Using GPAW 26.7.0 with PBEsol, runs at several settings were made to find the strain along [110] under uniaxial stress at which the mean nearest-neighbour distance of Si2GeC (P-4m2) is 2.0608 Å, within 0.0006 Å. Only the settings -1.6, -0.8, 0, +0.8 and +1.6 % were available for the runs.

At 0 %, the first calculation gives 2.0635 Å. Physics gives a clear hint here: stretching a crystal usually moves its atoms apart. With the value too high, the next setting to try was −0.8 %, and it produced 2.0606 Å. As this falls within the allowed deviation from 2.0608 Å, the search stopped here, having taken two runs in total. Interpolation between the runs places exactly 2.0608 Å at roughly −0.745 %.